# Finding a crystal with a chosen band gap among films that contain zinc

Here we ask which of 12 films that contain zinc comes within 0.10 eV of a band gap of 2.10 eV. Calculations with PBE in VASP are run for one candidate after another. The table below gives the mean nearest-neighbour distance for each candidate, taken from earlier calculations.

| candidate | crystal structure | film | mean nearest-neighbour distance (Å) |
|---|---|---|---|
| ZnBe3O4(010) | Amm2 | 17.0 Å | 1.67 |
| MgZnO2(010) | Cm | 8.3 Å | 1.94 |
| ZnAg2SiSe4(100) | I-4 | 6.0 Å | 2.36 |
| ZnCuS2(010) | Pmc2_1 | 13.0 Å | 2.27 |
| ZnCdO2(11-20) | P3m1 | 3.4 Å | 1.95 |
| ZnSnSb2(110) | I-42d | 6.8 Å | 2.72 |
| ZnBeTeS(11-20) | R3m | 5.9 Å | 2.24 |
| MgZn(100) | Pmmn | 9.3 Å | 2.77 |
| Li2ZnCdP2(11-20) | R3m | 4.2 Å | 2.45 |
| CaZn2Sb2(10-11) | P-3m1 | 3.5 Å | 2.79 |
| Zn3TeSeS(010) | Cm | 4.1 Å | 2.36 |
| ZnNi(110) | – | 12 Å, Zn at the surface | 2.50 |

Among films that contain zinc, a larger mean nearest-neighbour distance usually goes with a smaller band gap, according to earlier results. This helps us decide which candidate to try next.

1. Starting with Li2ZnCdP2(11-20), we find a band gap of 1.43 eV.
2. That is too low, so next we take a crystal with a smaller mean nearest-neighbour distance: ZnBeTeS(11-20), whose mean nearest-neighbour distance is 2.24 Å. It gives 1.41 eV.
3. Here the rule of thumb did not hold, since ZnBeTeS(11-20) moved the result away from the target. The mean nearest-neighbour distance is only part of the picture, and the search continues. We are too low, which points to a crystal with a smaller mean nearest-neighbour distance. With 1.95 Å, ZnCdO2(11-20) fits, and it gives 1.46 eV.
4. The value lies below the target, so we turn to ZnBe3O4(010), whose mean nearest-neighbour distance of 1.67 Å is smaller. It comes out at 2.49 eV.
5. Too high. The next candidate should have a larger mean nearest-neighbour distance, so we pick MgZnO2(010), with 1.94 Å, and get 2.06 eV.

So this crystal is the one we were searching for, and we can stop here.